# Screening crystals of three elements for a target degree of spin polarisation near the Fermi level

For 13 crystals of three elements, the aim is to find one with a degree of spin polarisation near the Fermi level of 52.54 % (tolerance 3.00 %). The degree of spin polarisation near the Fermi level was obtained one candidate at a time, using LAK in VASP. The crystal structures had been relaxed beforehand with r2SCAN, a different method from the one used here.

Values of mean atomic mass are known in advance for all candidates and are shown below.

\begin{tabular}{lrr}
\hline
candidate & structure & mean atomic mass (u) \\
\hline
Mn4In5Ni & P4/mmm & 85.25 \\
Mn4Al5Ni & P4/mmm & 41.34 \\
Co6NiAg & P-6m2 & 65.02 \\
Cr3NiPb4 & P-3m1 & 130.44 \\
LiCu2F6 & P321 & 27.56 \\
ZrCoF6 & Fm-3m & 33.02 \\
VPt4Ge & P-6m2 & 150.65 \\
SrCo2O3 & Cmmm & 42.25 \\
VMnO3 & R3c & 30.78 \\
V4CrN5 & I4/m & 32.58 \\
TiVO4 & I-4m2 & 27.13 \\
AlCoAg & half-Heusler & 64.59 \\
CoNiPt2 & P3m1 & 126.95 \\
\hline
\end{tabular}

Since earlier results for crystals of three elements show that a lower degree of spin polarisation near the Fermi level is mostly found together with a higher mean atomic mass, the candidates were chosen accordingly.

The first candidate is TiVO4, for which a degree of spin polarisation near the Fermi level of 100.00 % is obtained. As the result is above the target, Mn4In5Ni was chosen next for its higher mean atomic mass (85.25 u). This gives 44.81 %. A linear estimate from the last two results places the target near a mean atomic mass of 77.11 u. The closest remaining candidate is Co6NiAg, at 65.02 u, which gives 50.49 %. This crystal meets the tolerance and is the one that was looked for.